**Finding a target band gap among crystals of four elements**

This entry searches 9 crystals of four elements for a band gap of 0.9 eV, within 0.2 eV. Each candidate is calculated in turn with vdW-DF-cx in SIESTA 5.4.2. The geometries used here come from an earlier relaxation with r2SCAN+D3(BJ).

The mean atomic mass of each candidate is already known and listed below.

```
candidate           mean atomic mass (u)
SnH9C3Br (P2_1/m)                  17.41
NbGaTe2Se2 (P-6m2)                 95.96
TiAs2O6F2 (P-3m1)                  30.15
SnH9C3Cl (P2_1/m)                  14.23
Pt4Te3Se4S (Cm)                   125.92
HfSn2SeS5 (Cm)                     72.80
Ga6In2Se5S3 (P3m1)                 71.19
Mo2TeSe2S (P2_1/m)                 84.92
SnH9C3I (P2_1/m)                   20.77
```

The choice is guided by earlier results for crystals of four elements. In these, a higher mean atomic mass mostly comes with a smaller band gap.

First candidate: Pt4Te3Se4S, with a band gap of 0.0 eV. The value falls short. Moving to a lower mean atomic mass, the next candidate is Mo2TeSe2S (84.92 u). It gives 0.8 eV. The crystal meets the target. No further candidates are needed.